In this section, the biaxial strain in the (001) plane was sought at which the density of PdPt5SiGe2 (Amm2) reached 15.54 g/cm³ to within 0.01 g/cm³. The runs were made with PBEsol in VASP. Calculations could be performed at 0, +0.8, +1.6 and +2.4 %, and at these settings alone.

At +1.6 %, the first calculation yielded 15.46 g/cm³. The current result was too low. As stretching a crystal usually lowers its density, the setting was moved to 0 %, where the value came out at 15.62 g/cm³.

A straight line through the last two runs reached the target at about +0.80 %. The nearest available setting was +0.8 %, which gave 15.54 g/cm³. This result met the target of 15.54 g/cm³ within the tolerance, which ended the search after three runs.